Finding the biaxial strain in the (11-20) plane that gives GaN (wurtzite) a chosen band gap

In this search, the setting that changes is the biaxial strain in the (11-20) plane, and the goal is a band gap of 2.828 eV for GaN (wurtzite), within 0.040 eV. All runs use G0W0@PBE in VASP. The atomic positions and cell shapes come from an earlier relaxation with PBEsol, a different method from the one used for the values themselves. It helps to keep in mind that the calculations cover just -1.5, 0, +1.5 and +3 %, and nothing beyond these settings.

At 0 %, the starting point, the result is 3.119 eV. Since the result lies above the target and one run says nothing about the trend, a second run follows at +3 %. The result is 2.486 eV. The last two points, joined by a straight line, suggest about +1.4 %. So the next run is at +1.5 %, the nearest setting, with a result of 2.821 eV. With this, the target of 2.828 eV is met within the tolerance, and no further runs are needed.

The following table gathers the runs from the account above, from first to last.

```
strain (%)  band gap (eV)
0                   3.119
3                   2.486
1.5                 2.821
```